We are looking for a formation energy of −2.37 eV/atom, within 0.10 eV/atom, among 9 crystals of four elements. The formation energy is calculated for one crystal at a time, with PBE in CP2K.

Earlier calculations give the mean nearest-neighbour distance for each candidate, as listed here.

```
candidate	structure	mean nearest-neighbour distance (Å)
Na2InAgP2	P-4m2	2.8055
TiNbCN	P3m1	2.2020
Sr2HfTiO6	P4mm	2.1119
Ni3PtSiGe3	Pm	2.3754
TiAlCoPt	Pmmm	2.6246
NbVCO	P3m1	2.1331
La2YGaO6	R-3	2.1293
ZrTi2Pb3O9	Pmm2	2.0228
LaNbSn2O6	P4/mmm	2.2695
```

This trend holds for crystals of four elements in earlier results: a larger mean nearest-neighbour distance mostly comes with a higher formation energy. It helps us decide which candidate to try. First up is TiNbCN, with a result of −0.73 eV/atom. Too high a result points to a smaller mean nearest-neighbour distance, and ZrTi2Pb3O9, at 2.0228 Å, is calculated next, yielding −2.33 eV/atom. So this crystal is the one we were looking for.